Using PET-OMat-S in UPET 0.3.1, we look for the biaxial strain in the (001) plane that brings the mean nearest-neighbour distance of Ta2WMo2 (I4mm) to 2.7494 Å, within 0.0020 Å. We treat the settings as a discrete list: -1.5, -0.75, 0, +0.75 and +1.5 %. A run at any value outside this list is not possible.

The first run, at 0 %, gives 2.7588 Å. The value so far is too high. Since stretching a crystal usually moves its atoms apart, we move to −1.5 %, which gives 2.7431 Å. If we draw a straight line through the last two results, it hits the target near −0.90 %. At −0.75 %, the nearest setting, we obtain 2.7507 Å. This is within the tolerance, so the search stops here.